### Selecting from crystals of three elements by minimum optical phonon frequency

Which of these 13 crystals of three elements has a minimum optical phonon frequency of 121.64 cm⁻¹, within 7.00 cm⁻¹? We calculate the minimum optical phonon frequency with PET-OMAD-S in UPET, one candidate at a time.

Earlier calculations provide the bulk modulus for all candidates, listed here.

```
candidate,structure,bulk modulus (GPa)
NbV5C3,P31m,210.8
Al2AsP,Cm,75.7
WSb2O6,Aea2,74.7
ZrTiN,Cmmm,183.4
Hf2TaC3,Immm,257.2
K4CdBi2,R-3m,10.8
PdWSi,Cm,225.2
LiInGe,half-Heusler,45.7
K5Br2Cl3,R-3m,17.7
TiCoSb,half-Heusler,150.9
Sc4Te3Se3,C2,32.1
Ta2Al5Pt,P4/mmm,144.8
HfAlPd2,Heusler,158.1
```

We can use what is known about crystals of three elements. In earlier results, those with a higher bulk modulus mostly had a higher minimum optical phonon frequency, and we choose the next candidate accordingly.

The search starts at K4CdBi2, and the minimum optical phonon frequency we obtain is 20.19 cm⁻¹.

Too low. We therefore choose Ta2Al5Pt, with a higher bulk modulus of 144.8 GPa, and obtain 40.11 cm⁻¹.

We fell short, so next comes Hf2TaC3, whose bulk modulus of 257.2 GPa is higher. Its result is 138.03 cm⁻¹.

A linear estimate from the last two results points to a bulk modulus near 238.4 GPa. The closest remaining candidate is PdWSi (225.2 GPa), which gives 47.51 cm⁻¹.

After four runs, the search ends without a match. The results so far, together with the rule that guided the search, place the wanted crystal at a bulk modulus between 225.2 GPa and 257.2 GPa, but none of the untried candidates falls in that range. The closest result was that of Hf2TaC3, at 138.03 cm⁻¹.